For SnSiO4 (Cmmm), I searched for the biaxial strain in the (001) plane that sets its minimum direct gap to 2.16 eV, within 0.03 eV, using PW91 in PySCF. Before these calculations, I had relaxed the crystal structures with PBEsol. I could only run the calculations at -3, -2, -1 and 0 %, so the answer has to come from those settings.

I began with 0 %, which gives 2.00 eV.

Because I had started at an extreme setting and fallen short, there was only one direction left to go. I moved to -1 % and obtained 2.17 eV. This falls within the tolerance, and I stopped there.